# Which strain along [0001] under uniaxial stress gives the wanted band gap for YAlO3 (R-3c)

At which strain along [0001] under uniaxial stress does the band gap of YAlO3 (R-3c) equal 4.904 eV, within 0.010 eV? Calculations with PBEsol in VASP 6.6.1 settle it. Only -3.6, -2.4, -1.2 and 0 % can be used. Other settings are not available for runs.

The opening run uses 0 %. It yields 5.036 eV. No setting lies past the one used first. That first value was too high. The search can therefore move in one direction only. It moves to −1.2 %, which gives 4.992 eV. A linear estimate from the last two runs points to about −3.6 %. The closest setting that can be used is −3.6 %. The result there is 4.782 eV. The last two runs suggest, on a straight line, a setting of about −2.2 %. The nearest available one is −2.4 %. At −2.4 %, the value is 4.904 eV. The target is met. The search ends here, after four runs.